The question addressed here is at which biaxial strain in the (110) plane the mean nearest-neighbour distance of Sn (diamond) reaches 2.8273 Å, within 0.0010 Å. It is answered by GFN1-xTB calculations in tblite. Runs can be performed at -0.8, 0, +0.8 and +1.6 % and at no other settings.

The search begins at 0 %, where the value is 2.8172 Å. The current value is too low. It is known that stretching a crystal usually moves its atoms apart. The search therefore moves to +0.8 %, which yields 2.8223 Å. A straight line through the last two runs reaches the target at about +1.58 %. The nearest available setting, +1.6 %, gives 2.8279 Å. With this result inside the tolerance, the search ends.